To find which of 11 crystals of space group I4/mmm that contain palladium has a linear thermal expansion coefficient at 300 K of 10.63 ×10⁻⁶/K within 0.20 ×10⁻⁶/K, I calculated the linear thermal expansion coefficient at 300 K for one candidate at a time with PET-OMAD-S in UPET. Here are the bulk moduli of the candidates, taken from calculations done before:

```
candidate  bulk modulus (GPa)
InPd3                  160.78
CaPd2P2                119.63
TlPd3                  155.21
BaPd2P2                104.89
SrPd2Si2                95.36
BePd2                  183.54
LuPd2Si2               133.90
CaPd2Ge2                91.95
NbPd3                  208.59
CaPd2Si2               108.76
SrPd2P2                113.00
```

What helps in picking candidates is that, for crystals of space group I4/mmm that contain palladium, earlier results mostly pair a higher bulk modulus with a smaller linear thermal expansion coefficient at 300 K.

The first candidate is BaPd2P2, and its linear thermal expansion coefficient at 300 K comes out at 17.11 ×10⁻⁶/K. The result is above the target, so I moved to a crystal with a higher bulk modulus, namely BePd2 (183.54 GPa). That gives 11.79 ×10⁻⁶/K. A linear estimate from the last two results suggests a bulk modulus of about 200.69 GPa. Among those left, NbPd3 is closest with 208.59 GPa. Its result is 10.71 ×10⁻⁶/K. So this crystal is the one, found after three runs.